To identify which of 13 crystals that contain caesium reaches a density of 2.2 g/cm³ within 0.1 g/cm³, the density is calculated candidate by candidate with PBEsol as implemented in Quantum ESPRESSO.

Each candidate's mean atomic mass, already known, is given in the table below.

| candidate | structure | mean atomic mass (u) |
|---|---|---|
| CsSrBr3 | Pnma | 92 |
| CsK3H4 | Pm-3m | 32 |
| CsKICl | P4/mmm | 84 |
| CsSrH3 | cubic perovskite | 45 |
| Cs2AuAsI6 | P4/mmm | 130 |
| Cs2GePbO4 | C2 | 76 |
| CsAsF6 | R-3 | 40 |
| CsCdAs3O6 | R3 | 51 |
| CsRbPb2Br6 | P4/mmm | 111 |
| CsNb2SbO7 | P4/mmm | 50 |
| CsTlOs4O12 | I-4m2 | 72 |
| CsSb2 | cubic Laves | 125 |
| CsCrCl3 | C2/m | 58 |

In earlier results for crystals that contain caesium, crystals with a higher mean atomic mass were mostly found to have a higher density, and this was taken into account in choosing the next candidate.

1. For CsSrBr3, the first crystal calculated, the density comes out as 3.9 g/cm³.
2. The result lies above the target. Accordingly, CsCrCl3, whose mean atomic mass of 58 u is lower, is calculated next and gives 3.6 g/cm³.
3. This result is too high, so a crystal with a lower mean atomic mass is taken next: CsK3H4, with a mean atomic mass of 32 u. It gives 2.2 g/cm³.

This crystal is therefore the one that was sought, and the search was concluded after three runs.